The question is: what share of Si replaced by In brings the distance to the site's neighbours of Ni3PdSi4 (Pm) to 2.6554 Å, to within 0.0060 Å? The calculations use MACE-MPA-0 in MACE. Only the following settings can be used in a run: 0, 6.25, 12.5 and 25 %.

At 6.25 %, the first run gives 2.6342 Å. This is too low. One run does not show which direction to go, so a second run is made at 25 %. It gives 2.6666 Å. A linear estimate from the last two runs puts the target near 18.5 %. We use the closest available setting, 12.5 %. It gives 2.6516 Å. This lies within the tolerance around the target, and the search is complete after three runs.